The biaxial strain in the (001) plane is varied until the in-plane stress of CaF2 (fluorite), calculated with PET-MAD-S 1.6+D3(BJ) in UPET 0.3.1, lies within 0.2 GPa of -1.7 GPa. The choice is limited to -1, -0.5, +0.5 and +1 %, since runs are possible only there.

The search starts at +1 %, which gives 1.6 GPa.

The value so far is too high. Since more stretching needs more tensile stress, the next setting is +0.5 %, which gives 0.7 GPa.

Through the last two results, a straight line meets the target at about -0.83 %, so the next run is at -1 %. It gives -1.8 GPa.

The search therefore ends, since the result is within the tolerance.

For reference, the runs are listed below in the order they were made.

```
strain (%)  in-plane stress (GPa)
1                             1.6
0.5                           0.7
-1                           -1.8
```